At which biaxial strain in the (010) plane does the volume per atom of ZrTiSn2 (Pmn2_1) come to 20.831 Å³, within 0.010 Å³? This was determined from PBEsol calculations in the unnamed plane-wave code. Within this study, runs can be made at -2.25, -1.5, -0.75 and 0 % and at no other setting.

Starting from 0 %, we obtain 21.031 Å³.

At this stage the result was too high. It is known that stretching a crystal usually gives it more volume, so −0.75 % was chosen next, giving 20.928 Å³.

A straight line through the last two runs reaches the target at about −1.46 %. The nearest available setting, −1.5 %, gives 20.833 Å³.

The result agrees with the target of 20.831 Å³ within the tolerance, so the search stopped here.